# Finding the strain along [100] under uniaxial stress at which TiAg (P4/nmm) has a desired volume per atom

Calculations with PET-MAD-S 1.6 in UPET were used to locate the strain along [100] under uniaxial stress at which the volume per atom of TiAg (P4/nmm) came to 17.192 Å³, within 0.006 Å³. Only the settings -1.5, -0.75, 0, +0.75 and +1.5 % were available for the calculations.

The starting point was 0 %, with a result of 17.237 Å³. The value obtained so far was too high. Since stretching a crystal usually gives it more volume, the search moved to −1.5 %, which gave 17.163 Å³. A straight line through the last two runs reached the target at about −0.91 %. The nearest available setting, −0.75 %, gave 17.195 Å³. With this value within the tolerance, the search ended.